Which share of Cd replaced by Ga gives Cd2TeSe (P4/nmm) the lattice parameter c we want?

The task is to find the share of Cd replaced by Ga at which Cd2TeSe (P4/nmm) has a lattice parameter c of 11.864 Å, within 0.001 Å, using rev-vdW-DF2 calculations in VASP 6.6.1. The search is confined to 0, 6.25, 12.5 and 25 %, as these are the only settings at which runs can be made.

To begin with, a calculation at 25 % yields 11.885 Å. With the first run at a limit of the range and its value too high, the remaining candidates all lie on one side. Trying 6.25 % next gives 11.865 Å. Close enough: the search is complete.